**Finding the right strain along [11-20] under uniaxial stress for a chosen volume per atom in TiGe2SbTe5 (P3m1)**

We look for the strain along [11-20] under uniaxial stress that gives TiGe2SbTe5 (P3m1) a volume per atom of 28.035 Å³, within 0.010 Å³. Each run is a rev-vdW-DF2 calculation in VASP. Runs were possible at a fixed set of settings only. These were -3, -2, -1 and 0 %.

The search begins at 0 %, with a result of 28.142 Å³.

The current value is too high. Here the physics helps, since stretching a crystal usually gives it more volume. The next setting is therefore -2 %. It gives 27.931 Å³.

A linear estimate puts the target at roughly -1.0 %. We try -1 %, the nearest setting, and get 28.034 Å³.

That is within the tolerance, and the search ends.

Below is a list of every run, from first to last.

```
strain (%)  volume per atom (Å³)
0                         28.142
-2                        27.931
-1                        28.034
```